Searching among crystals of three elements for a wanted density

In this part I wanted to find out which of 12 crystals of three elements has a density of 5.56 g/cm³, within 0.30 g/cm³. I calculated the density for one candidate at a time with CHGNet 0.3.0 in the chgnet package.

Since the mean atomic mass was already available for all candidates, I collected it in this table.

```
candidate  structure  mean atomic mass (u)
LiCrS2         P-3m1                  30.8
HfV3O8          C2/m                  38.3
CoNi3Si8        C2/m                  38.3
NaAsF6           R-3                  26.5
Al2B3N5          R3m                  15.6
LaNi4Cu        P-6m2                  72.9
SrNbO3          Imma                  45.7
PbZrO3        I4/mcm                  69.3
Mg5ZnO6        P-6m2                  23.6
VAlRe2         F-43m                 112.6
TiTa2C3         C2/m                  74.3
GaAl3As4       P-43m                  56.3
```

My choice was guided by a trend in earlier results for crystals of three elements: those with a higher mean atomic mass mostly also have a higher density.

I started with LiCrS2, which gave 3.18 g/cm³.

Since the result was below the target, I moved to a higher mean atomic mass and tried SrNbO3 (45.7 u), which gave 5.61 g/cm³.

This crystal is the one I was looking for, so the search ended there.